Which of 15 crystals that contain tin had a band gap of 0.50 eV, within 0.10 eV? To find out, we calculated the band gap of one candidate at a time, using RPBE in SIESTA 5.4.2. All structures had been relaxed with PBEsol before we ran the calculations described here. For every candidate, the mean atomic mass was known in advance. It is given in the table below.

\begin{tabular}{lr}
\hline
candidate & mean atomic mass (u) \\
\hline
Co3PtSnS2 (R-3m) & 79 \\
Si2Ge3Sn (I-4m2) & 65 \\
Hf2SiSnO8 (I-4m2) & 53 \\
Sc2ZnSnO6 (P-6m2) & 37 \\
Zn4Cd3SnO8 (Cm) & 53 \\
MnSnSbN (P3m1) & 77 \\
CdSnPbSe3 (I4mm) & 113 \\
Si4GeSnO12 (C2) & 28 \\
Sn3N4 (I-43d) & 59 \\
HfRuSn2O6 (P4/mmm) & 61 \\
ZrTi2SnO8 (Pmm2) & 36 \\
Cs2SnBr6 (Fm-3m) & 96 \\
SrSnO3 (Pnma) & 51 \\
CdSnPbS3 (I4mm) & 89 \\
Mn3Sn (P6\_3/mmc) & 71 \\
\hline
\end{tabular}

Among crystals that contain tin, a higher mean atomic mass had mostly gone together with a smaller band gap in earlier results. This pattern helped us decide which candidate to try.

We began with MnSnSbN and obtained a band gap of 0.00 eV. We were below the target. Following the rule of thumb, we tried Mn3Sn, whose mean atomic mass of 71 u is lower. The result was 0.00 eV. The result was below the target. We therefore picked HfRuSn2O6, with a lower mean atomic mass of 61 u, and got 0.00 eV. Since the value was too low, the next candidate needed a lower mean atomic mass. We took Hf2SiSnO8 (53 u), which gave 3.65 eV. The last two results defined a straight line, which met the target at a mean atomic mass of about 60 u. We chose Sn3N4 (59 u) as the closest match and obtained 0.51 eV. That was close enough, and we had found the crystal we were after.